The aim is to find, among 12 crystals of space group P422, a crystal whose formation energy is -0.1085 eV/atom within 0.0200 eV/atom. Each candidate is calculated in turn with PBEsol in GPAW 26.7.0.

Each candidate comes with a known mean atomic mass:

| candidate | mean atomic mass (u) |
|---|---|
| ZrMoTe8 | 120.8 |
| ZrWTe8 | 129.6 |
| Al8CoCu2Rh | 42.1 |
| ZrVTe8 | 116.3 |
| TaNbTe8 | 129.5 |
| HfWTe8 | 138.3 |
| TaNbS8 | 53.0 |
| ZrHfTi2O8 | 41.1 |
| TaNbSe8 | 90.6 |
| In8Ni2AgAu | 111.7 |
| Hf8Al3Ge | 131.8 |
| In8AgAuPd2 | 119.7 |

Among crystals of space group P422, a higher mean atomic mass mostly goes with a higher formation energy, according to earlier results. The choice of candidate follows this.

Calculated first, TaNbS8 gives a formation energy of -0.6854 eV/atom.

That lies below the target. Choosing a higher mean atomic mass leads to TaNbSe8, at 90.6 u, which gives -0.5706 eV/atom.

Too low, so the search moves to a higher mean atomic mass. In8Ni2AgAu, at 111.7 u, gives -0.1116 eV/atom.

Its result matches the target of -0.1085 eV/atom within the tolerance, and the search stops after three runs.